Among 14 crystals that contain boron, we looked for one with a maximum zone-centre phonon frequency without LO shift of 659.85 cm⁻¹, within 40.00 cm⁻¹. The maximum zone-centre phonon frequency without LO shift was calculated with PET-OMat-S+D3(BJ) in UPET 0.3.1, candidate by candidate. Earlier work had computed the volume per atom for all candidates. The values follow.

| candidate | volume per atom (Å³) |
|---|---|
| In4BSb2P3 (Cm) | 25.083 |
| AlGa2BN4 (Pm) | 9.718 |
| B3AsP2 (Imm2) | 12.095 |
| AlB5SbN5 (Cm) | 13.335 |
| AlB5PN5 (Cm) | 12.070 |
| AlB5AsN5 (Cm) | 12.472 |
| Al4B3P7 (Cm) | 16.058 |
| V3B3N8 (Pm) | 9.600 |
| B5SbN6 (Amm2) | 10.344 |
| GaBP2 (R3m) | 15.556 |
| InB5N6 (P-62m) | 9.868 |
| Al2BAsP2 (I-4m2) | 17.803 |
| LuScB2S6 (R-3) | 19.568 |
| FeB2 (Pnma) | 7.047 |

We relied on a trend seen in crystals that contain boron. Where the volume per atom was larger, the maximum zone-centre phonon frequency without LO shift was mostly lower. The next candidate was picked on that basis. A first calculation on AlB5AsN5 gave a maximum zone-centre phonon frequency without LO shift of 1409.44 cm⁻¹. The result was above the target. We chose In4BSb2P3, whose volume per atom was larger at 25.083 Å³. It gave 646.88 cm⁻¹. The crystal matched the target. We stopped here.